# Crystals that contain tungsten: selection by effective hole mass

Which of 8 crystals that contain tungsten has an effective hole mass of 0.625 mₑ, within 0.009 mₑ? To answer this, the effective hole mass is calculated for one candidate at a time with vdW-DF-C09 in SIESTA 5.4.2. The crystal structures were relaxed beforehand with PBE+D3(BJ).

Each candidate's band gap, from earlier calculations, appears in the table below.

```
candidate        band gap (eV)
W2TeSe3 (P-3m1)            0.4
WMo3SeS7 (P3m1)            0.6
WMoS4 (R3m)                0.8
WMo3S8 (Imm2)              0.8
WMo3S8 (Pmm2)              0.7
WMoSe3S (P3m1)             0.5
WMo3S8 (Cm)                0.8
W4Se7S (P3m1)              0.7
```

Earlier results for crystals that contain tungsten show that those with a larger band gap mostly have a smaller effective hole mass, and this guides the choice. For the first candidate, W4Se7S, the effective hole mass comes out as 0.895 mₑ. A larger band gap is needed after this high result, and WMoS4, at 0.8 eV, is calculated next, giving 0.629 mₑ. The result matches the target of 0.625 mₑ within the tolerance, so this is the crystal that was looked for.